**Matching a target maximum zone-centre phonon frequency without LO shift among crystals of space group R3m**

The question was which of 11 crystals of space group R3m had a maximum zone-centre phonon frequency without LO shift of 925.74 cm⁻¹, within 30.00 cm⁻¹. The maximum zone-centre phonon frequency without LO shift was calculated for one candidate at a time with PET-MAD-S 1.6+D3(BJ) in UPET 0.3.1.

The volume per atom of each candidate, known from earlier calculations, was as follows.

```
candidate    volume per atom (Å³)
SrTiO3                       11.8
BaSiN2                       15.3
Cd4HgTe3Se2                  32.1
Si6SnC7                      11.0
GaBiTeSe2                    27.0
Al7GaP8                      20.2
LuAgPF                       16.2
Zn2PI                        25.0
MoTeS                        20.7
SrZrO3                       14.2
SrHfO3                       13.8
```

The choice of candidates followed earlier results for crystals of space group R3m, in which a larger volume per atom mostly came with a lower maximum zone-centre phonon frequency without LO shift.

First, Zn2PI was taken, giving a maximum zone-centre phonon frequency without LO shift of 366.78 cm⁻¹. The result was too low, so a crystal with a smaller volume per atom was taken next: SrTiO3, whose volume per atom is 11.8 Å³. It gave 534.74 cm⁻¹. Since the value fell short of the target, the next candidate was Si6SnC7, with a smaller volume per atom of 11.0 Å³. Its result was 928.89 cm⁻¹. After three runs, Si6SnC7 gave 928.89 cm⁻¹, which met the target.